Among 15 crystals of four elements, one with a volume per atom of 13.258 Å³, within 0.600 Å³, is sought. Candidates are calculated one at a time with r2SCAN in VASP. Each candidate's mean atomic mass is known beforehand and listed below.

| candidate | mean atomic mass (u) |
|---|---|
| BaTiSi3O9 (P-6c2) | 29.5 |
| K3TaBi2O9 (P4/mmm) | 57.3 |
| Ga3In2As4N (R3m) | 75.3 |
| LiAlC2O6 (R-3) | 15.4 |
| ZnCd2HgS4 (Cm) | 77.4 |
| NbWSi3Ge (Cm) | 72.3 |
| TaNbAl10Pt4 (Cmmm) | 82.7 |
| Si3GeN4O2 (P1) | 24.5 |
| Sr2Ca2As2O (I4/mmm) | 60.2 |
| ZnHg2TeSe2 (P-3m1) | 125.4 |
| Cs3P2BrCl8 (C2/m) | 58.9 |
| HfTi7Si7Ge (Pm) | 48.9 |
| Ca6SiGeN2 (Fm-3m) | 36.9 |
| LaTi2TaO8 (I-4m2) | 45.3 |
| Sc2Ga2InN5 (Immm) | 41.4 |

For crystals of four elements, earlier results link a higher mean atomic mass mostly to a larger volume per atom. The search uses this to choose candidates.

Ga3In2As4N comes first and gives 22.313 Å³.

This is too high, so a crystal with a lower mean atomic mass comes next: Ca6SiGeN2, with 36.9 u. It gives 22.089 Å³.

Too high. Next is LiAlC2O6, whose mean atomic mass is lower at 15.4 u, giving 8.621 Å³.

By a straight line through the last two results, the target lies at a mean atomic mass of about 22.8 u. Si3GeN4O2 (24.5 u) is nearest and yields 12.313 Å³.

A straight line through the last two points calls for a mean atomic mass of about 26.8 u. BaTiSi3O9, whose mean atomic mass is 29.5 u, comes nearest and gives 13.434 Å³.

The result is within the tolerance, and this crystal is the one sought.